## Finding the pressure that gives TiO2 (P4_2/mnm) its target volume per atom

This part of the work searches over pressure for TiO2 (P4_2/mnm) until its volume per atom matches 10.16 Å³ to within 0.02 Å³, using PBEsol calculations in SIESTA. We can carry out the calculations at 0, 2.5, 5 and 7.5 GPa, and at no other settings.

The first run, at 0 GPa, gives 10.38 Å³.

So far the result is too high. Since pressure lowers the volume per atom, we moved to 5 GPa next, and that gave 10.16 Å³.

This is close enough to the target of 10.16 Å³, and we stop after two runs.